Calculations with PBEsol in VASP were run to find the share of B replaced by Al that brings the Debye temperature of BN (zinc blende) to 1205.18 K, within 50.00 K. Calculations can only be run at 0, 25, 50, 75 and 100 %.

The first run, at 25 %, gives 1443.58 K. Since the value is too high and the direction is not yet known, a second run follows at 50 %, giving 1192.91 K. That is close enough to 1205.18 K, so the search stops after two runs.